Finding the pressure at which Si (diamond) reached a chosen density

The task was to find the pressure that brought the density of Si (diamond) to 2.33 g/cm³, within 0.01 g/cm³. Each run was a MACE-MPA-0 calculation done in MACE. We restricted ourselves to 0, 1, 2 and 4 GPa, because no calculations could be carried out at any other setting.

As a starting point we chose 1 GPa. The result was 2.31 g/cm³.

We were too low at this stage. Since pressure raises the density, we moved to 2 GPa, on the side that should correct this. That run gave 2.33 g/cm³. That met the target: at 2 GPa the value was 2.33 g/cm³. We needed two runs in total to reach 2.33 g/cm³.